Calculations with PBEsol in Quantum ESPRESSO determine the pressure that brings the density of Ca2ZnN2 (I4/mmm) to 3.839 g/cm³ within 0.030 g/cm³. The available settings are limited to 0, 4, 8 and 16 GPa.

At 16 GPa: 4.233 g/cm³.

8 GPa comes next, because the value is too high and pressure raises the density. It yields 3.991 g/cm³.

A straight line through the last two results points to about 3.0 GPa. The nearest setting, 4 GPa, gives 3.851 g/cm³.

That matches 3.839 g/cm³ within tolerance, and the search stops here, after three runs.

Below are all runs, in the order they were made.

| pressure (GPa) | density (g/cm³) |
|---|---|
| 16 | 4.233 |
| 8 | 3.991 |
| 4 | 3.851 |